### Effective electron mass among crystals that contain calcium

Target: effective electron mass of 1.18 mₑ, tolerance 0.03 mₑ, among 14 crystals that contain calcium. Effective electron mass is computed per candidate, using PBEsol in Quantum ESPRESSO. Band gap of the candidates, from earlier calculations:

| candidate | structure | band gap (eV) |
|---|---|---|
| CaCo2Se4 | spinel | 0.55 |
| Ca4TeSe3 | Cm | 2.50 |
| CaPbF4 | P2_1/m | 4.80 |
| CaPb2O5 | C2/c | 0.45 |
| CaIF | P4/nmm | 4.05 |
| CaSO4 | I4_1/a | 6.13 |
| Ca2Mg2CdO5 | Immm | 2.12 |
| CaZnSO | Pmm2 | 1.85 |
| CaZrO3 | I4/mcm | 3.72 |
| Ca2MgC3N6 | C2/m | 3.59 |
| CaZnS2 | Pmmn | 2.14 |
| Ca4HfN4 | P-1 | 1.26 |
| Ca5Te4O | I4/mmm | 1.05 |
| CaWO4 | I4_1/amd | 4.35 |

Among crystals that contain calcium, earlier results link a larger band gap to a larger effective electron mass in most cases. The search uses this to pick the next candidate.

First candidate: CaZnS2. Effective electron mass: 0.48 mₑ. Result too low. Next candidate CaPbF4, band gap 4.80 eV, larger than before. Result 0.86 mₑ. This lies below the target. A crystal with a larger band gap is tried next: CaSO4, at 6.13 eV. The result is 1.16 mₑ. CaSO4 meets the target with 1.16 mₑ, after three runs.